I sought the strain along [11-20] under uniaxial stress at which the volume per atom of TaAl10W (P312) comes to 15.63 Å³ with a tolerance of 0.01 Å³, running SevenNet-l3i5 calculations in SevenNet at several settings. The available data are limited to the settings -2.4, -1.2, 0, +1.2 and +2.4 %.

At 0 %, the starting point, the result is 15.71 Å³. It is known that stretching a crystal usually gives it more volume. With the current value too high, this points me towards −2.4 %, where the result is 15.63 Å³. With this result inside the tolerance, no further runs are needed. The search took two runs.